One candidate at a time, the maximum atomic spin moment of 9 films that contain chromium is calculated with PBE in Quantum ESPRESSO until one comes to 3.1 μB within 0.1 μB.

The mean nearest-neighbour distance of each candidate, from earlier calculations, is listed below.

| candidate | crystal structure | film | mean nearest-neighbour distance (Å) |
|---|---|---|---|
| CrSb(10-10) | NiAs type | 10.4 Å | 2.7290 |
| Cr3S4(001) | C2/m | 16.2 Å | 2.3188 |
| Cr5Co2(001) | – | 10 Å, Co at the surface | 2.4191 |
| NbCrO4(110) | I4_1md | 9.4 Å | 1.9002 |
| VCrO4(110) | Cmcm | 4.6 Å | 1.8025 |
| CrSi(11-20) | P6_3/mmc | 4.2 Å | 2.3364 |
| CrAs(010) | – | 7 Å, As at the surface | 2.4685 |
| TiCrN2(110) | P4/mmm | 6.3 Å | 2.0632 |
| CrTe(001) | rock salt | 14.3 Å | 2.8177 |

Earlier results for films that contain chromium show that those with a larger mean nearest-neighbour distance mostly have a larger maximum atomic spin moment, which guides the choice. The first candidate is CrSi(11-20), with a maximum atomic spin moment of 2.1 μB. That is too low. The next candidate has a larger mean nearest-neighbour distance: CrTe(001) (2.8177 Å), which gives 3.8 μB. The straight line through the two latest results meets the target at a mean nearest-neighbour distance near 2.6195 Å. The next candidate, CrSb(10-10) (2.7290 Å), returns 3.1 μB. This crystal is the one sought, and the search ends.